Which of 13 crystals that contain zirconium has an effective hole mass of 0.89 mₑ, within 0.09 mₑ? The effective hole mass is calculated for one candidate at a time with PBE in VASP 6.6.1. The table below lists the band gap of each candidate, taken from previous calculations.

```
candidate    structure  band gap (eV)
ZrTi3O8           Cmmm           1.92
Zr2TiPb3O9        Amm2           2.70
Zr2As3PS12          Pm           0.96
ZrPt2SnS8         C2/m           0.54
Zr2SiGeO8         Cmm2           2.47
SrZrAl2O6        I-42m           2.85
Zr3Si3N8            C2           1.61
ZrHfNi2Sn2         R3m           0.42
ZrTiO4        I4_1/amd           3.36
Y3ScZrHfO10         Cm           4.41
ZrCdO3             R3c           2.50
Zr2HfGeO8        P-4m2           1.01
CaZrHfPbO6         R3m           3.58
```

Earlier results for crystals that contain zirconium show that those with a larger band gap mostly also have a larger effective hole mass. This relation guides the choice of the next candidate.

For the first candidate, Zr2HfGeO8, the effective hole mass comes out as 1.44 mₑ. Since the value exceeds the target, the next candidate has a smaller band gap. This is ZrHfNi2Sn2 (0.42 eV), which yields 0.59 mₑ. A straight line through the last two results puts the target at a band gap of about 0.63 eV. Of the remaining candidates, ZrPt2SnS8 comes closest (0.54 eV), and it gives 0.88 mₑ. With this result inside the tolerance, the crystal is identified and the search stops.